In-plane stress of BP (zinc blende) as a function of biaxial strain in the (001) plane

Sought: the biaxial strain in the (001) plane that gives BP (zinc blende) an in-plane stress of -9.5 GPa ± 1.0 GPa. Method: PET-OMat-S. Program: UPET 0.3.1. Calculations are available only at -3, -1.5, +1.5 and +3 %.

An initial calculation at +1.5 % gives 5.0 GPa. The result is too high. The next setting, -1.5 %, was taken on the side indicated by the fact that more stretching needs more tensile stress. It gave -5.7 GPa. A straight line through the last two results puts the target near -2.6 %. At -3 %, the nearest setting available, the value is -12.1 GPa. No available setting reaches -9.5 GPa within the tolerance. The two results that enclose it come from the neighbouring settings -3 % and -1.5 %. -3 % is the closer one, with -12.1 GPa. Linear interpolation places the target at about -2.4 %.

All runs described above are listed below in the order in which they were carried out.

| strain (%) | in-plane stress (GPa) |
|---|---|
| 1.5 | 5.0 |
| -1.5 | -5.7 |
| -3 | -12.1 |